A crystal with a gap between filled and empty levels of 1.07 eV within 0.20 eV is sought among 15 sulfur-doped crystals. The calculations, performed one candidate at a time, employ HSE06 in the unnamed plane-wave code. For each candidate, the change in volume per atom has been determined in earlier calculations. These values are collected below.

| candidate | crystal structure | defect | change in volume (%) |
|---|---|---|---|
| SrCuSeF | P4/nmm | S-doped, cell of 32 atoms | −0.9 |
| LiTaO3 | R3c | S-doped, cell of 40 atoms | 3.7 |
| Al2CuAgTe4 | I-4 | S-doped, cell of 32 atoms | −2.2 |
| LuVO4 | I4_1/amd | S-doped, cell of 36 atoms | 3.1 |
| YGaO3 | Pnma | S-doped, cell of 40 atoms | 3.5 |
| MgGeO3 | R-3 | S-doped, cell of 40 atoms | 3.9 |
| Al4Bi2O9 | Pbam | S-doped, cell of 30 atoms | 4.2 |
| BaCu2O2 | I4_1/amd | S-doped, cell of 30 atoms | 3.9 |
| Ga2In5As5P2 | R3m | S-doped, cell of 42 atoms | 0.7 |
| BaWO4 | I4_1/a | S-doped, cell of 24 atoms | 4.9 |
| Sr3Ti2O7 | I4/mmm | S-doped, cell of 48 atoms | 2.8 |
| InCuTe2 | I-42d | S-doped, cell of 32 atoms | −2.1 |
| Ba2SnO4 | I4/mmm | S-doped, cell of 35 atoms | 4.3 |
| ZrSiO4 | I4_1/amd | S-doped, cell of 48 atoms | 2.4 |
| Si | Cmcm | S-doped, cell of 60 atoms | 0.1 |

Within sulfur-doped crystals, a larger change in volume per atom has mostly been found together with a larger gap between filled and empty levels in previous results, and this observation informs which candidate is examined next.

1. For the first candidate, S-doped YGaO3, the calculation yields 4.89 eV.
2. The result being too high, the search proceeds to S-doped InCuTe2, whose change in volume per atom of −2.1 % is smaller. It returns 0.99 eV.

S-doped InCuTe2 meets the target with 0.99 eV, after two runs.